Goal: among 11 crystals of three elements, one with a minimum direct gap of 3.1 eV, within 0.2 eV. The minimum direct gap is calculated per candidate with HSE06@PBE in GPAW. The crystal structures were relaxed with PBEsol before these calculations. Each candidate's mean atomic mass is already available. The table lists it.

| candidate | mean atomic mass (u) |
|---|---|
| ZrHf3S8 (I-42m) | 73.60 |
| Ga3AsP2 (P3m1) | 57.67 |
| AlGa5As6 (P31m) | 68.76 |
| Ge3SnO8 (Cmmm) | 38.72 |
| In2BrCl (R-3m) | 86.25 |
| Hf3Ge3N8 (P-6) | 61.82 |
| HfGeO4 (P-4m2) | 52.52 |
| Al3GaO6 (R3) | 24.67 |
| K2GeAs2 (Ibam) | 60.13 |
| AlGa4N5 (I-4) | 37.59 |
| SrPbF4 (R-3m) | 61.80 |

Earlier results for crystals of three elements show that those with a higher mean atomic mass mostly have a smaller minimum direct gap. This guides the choice of the next candidate. The search begins with Al3GaO6, which gives 6.8 eV. Since the value is above the target, the next choice is K2GeAs2, whose mean atomic mass is higher at 60.13 u. The result is 1.6 eV. The last two results, joined by a straight line, point to a mean atomic mass near 49.90 u. Running HfGeO4, whose mean atomic mass of 52.52 u is the nearest among those left, gives 2.6 eV. Since the value is below the target, the next choice is Ge3SnO8, whose mean atomic mass is lower at 38.72 u. The result is 3.0 eV. With this result the target of 3.1 eV is met, and the search among the crystals is complete.